Search over strain along [111] under uniaxial stress for a wanted uniaxial stress of Ni2AgSn (Heusler)

Runs with PBEsol in VASP 6.6.1 were made to find the strain along [111] under uniaxial stress at which Ni2AgSn (Heusler) had a uniaxial stress of 3.84 GPa, within 0.40 GPa. The workflow allowed runs at -3, -1.5, +1.5 and +3 % and at no other settings.

The search began at +3 %, which gave 4.87 GPa.

At this point the result was too high. It is known that more stretching needs more tensile stress. The search therefore moved to +1.5 %, which gave 2.78 GPa.

No setting satisfied the tolerance. The results for the neighbouring settings +1.5 % and +3 % enclosed the target of 3.84 GPa, and the closer one was for +3 %, at 4.87 GPa. A straight line through both results crossed the target at about +2.3 %.